The task is to find which of 15 crystals that contain tungsten has a formation energy of -2.570 eV/atom, within 0.100 eV/atom. The formation energy is calculated for one candidate at a time with r2SCAN in GPAW. Each candidate's mean atomic mass is known in advance. The values are:

| candidate | mean atomic mass (u) |
|---|---|
| ReW3 (Immm) | 184.43 |
| Co2Cu3IrWMo (Pm) | 97.56 |
| ScHfVW2Mo (Cm) | 123.00 |
| TiWO4 (Pmmm) | 49.28 |
| Hf2Ta4WC7 (Cm) | 96.34 |
| NbW4MoSi8Ge4 (Amm2) | 79.97 |
| TaW2MoP4 (Amm2) | 96.06 |
| Hf2W3Si10 (C2/m) | 79.29 |
| TaWO4 (Cmmm) | 71.46 |
| NbWO4 (Pmn2_1) | 56.79 |
| W2C (CdI2 type) | 126.56 |
| Cu7W (Fm-3m) | 78.58 |
| TaNbWC3 (I4mm) | 82.29 |
| Ba2MgWSe6 (Fm-3m) | 95.66 |
| RbWN2F (P4/mmm) | 63.26 |

To choose the next candidate, the workflow relies on earlier results for crystals that contain tungsten: in these, a higher mean atomic mass mostly comes with a higher formation energy.

Our first calculation, for Co2Cu3IrWMo, gives a formation energy of 0.214 eV/atom. Too high, so we choose a lower mean atomic mass. The next candidate is TiWO4 (49.28 u), which gives -2.595 eV/atom. This crystal therefore meets the target of -2.570 eV/atom, and the search is complete after two runs.